The task is to find the biaxial strain in the (0001) plane at which SiGeSn3 (R3m) has a volume per atom of 30.46 Å³, to within 0.06 Å³. Each run uses PBE in VASP 6.6.1. Runs can only be done at -3, -2, -1 and 0 %. Nothing in between is available.

At −2 %, the first calculation yields 29.56 Å³. The value so far is too low. Since stretching a crystal usually gives it more volume, the next run moves to −1 %, which gives 30.02 Å³. From a linear estimate through the last two points, the target lies near 0.0 %. The closest available setting, 0 %, yields 30.45 Å³. This meets the tolerance, which ends the search after three runs.